Finding the pressure that gives Ca3WO6 (R-3) a chosen minimum direct gap

The question is which pressure brings the minimum direct gap of Ca3WO6 (R-3) to 3.350 eV, within 0.009 eV. Runs with PBEsol in SIESTA are used to find it. Runs could be carried out at 0, 4, 8 and 16 GPa and at no other setting.

The initial setting is 0 GPa. It gives 3.294 eV. The first run was made at an extreme setting. Its result was too low. This left only the settings on one side as candidates. The next choice was 4 GPa, which gave 3.346 eV. The target was 3.350 eV, and this result lies within the tolerance. The search therefore ends.